### MgO (rock salt): solving for the pressure at a given maximum zone-centre phonon frequency without LO shift

Target: a maximum zone-centre phonon frequency without LO shift of 411 cm⁻¹ for MgO (rock salt), give or take 1 cm⁻¹. The setting to find is the pressure. Calculations are done with PBEsol in Quantum ESPRESSO 7.5. The available settings are 0, 1.5, 3 and 4.5 GPa. There are no runs at any other setting.

The first run is at 0 GPa and gives 386 cm⁻¹. We started at one end of the settings and landed too low. So the search continues on the only side left, with 1.5 GPa, giving 395 cm⁻¹.

On a straight line through the last two results, the target sits at about 4.2 GPa. At 4.5 GPa, the nearest setting, we get 411 cm⁻¹. Inside the tolerance. The search finishes after three runs.